# A target minimum direct gap among crystals that contain gallium

Target: a minimum direct gap of 2.1 eV, within 0.1 eV, among 14 crystals that contain gallium. Candidates are computed in turn with B1WC in VASP. Relaxation of the structures was done earlier with r2SCAN, not with the method used here.

The mean atomic mass of each candidate is already known:

```
candidate          mean atomic mass (u)
AlGa4In3As8 (Pm)                     78
Al3GaFe2 (C2)                        44
AlGa4In3P8 (Pm)                      56
AlGa4In3N8 (Pm)                      48
AlGa2Ag3S6 (P31c)                    57
Ga2InSb3 (Imm2)                     103
Al5GaSb6 (P-4m2)                     78
Al5GaAs6 (P-4m2)                     55
Ga2InP3 (Imm2)                       58
Al3GaOs2 (C2)                        89
GaIn3N4 (P3m1)                       59
LaGaO3 (R-3c)                        51
Ga2InAs3 (Imm2)                      80
InGaZnO4 (R3m)                       45
```

For crystals that contain gallium, earlier results suggest that the minimum direct gap is mostly smaller where the mean atomic mass is higher, so the choice follows the mean atomic mass.

AlGa2Ag3S6 comes first. Its minimum direct gap is 2.3 eV. To come down, the next choice is GaIn3N4, whose mean atomic mass of 59 u is higher. It gives 0.9 eV. The result is too low. Next comes Ga2InP3, whose mean atomic mass is lower (58 u). It gives 2.1 eV. With this result the search has found its crystal, after three runs.